### Dependence of the Fermi velocity of Si3C (P3m1) on strain along [0001] under uniaxial stress

The task is to locate the strain along [0001] under uniaxial stress for which the Fermi velocity of Si3C (P3m1) equals 5.51 ×10⁵ m/s, with a tolerance of 0.02 ×10⁵ m/s. All runs use PBEsol in Quantum ESPRESSO. Calculations are available only at -0.5, 0, +0.5 and +1 %, so the question can be answered only for these settings.

The first run, at 0 %, gives 5.64 ×10⁵ m/s. Because the value exceeds the target and one run gives no direction, the next calculation is made at +0.5 %, with the result 5.78 ×10⁵ m/s.

According to a linear estimate from the last two runs, the target lies at about -0.46 %. A run at the nearest available setting, -0.5 %, gives 5.51 ×10⁵ m/s. This lies within the tolerance, and the search ends.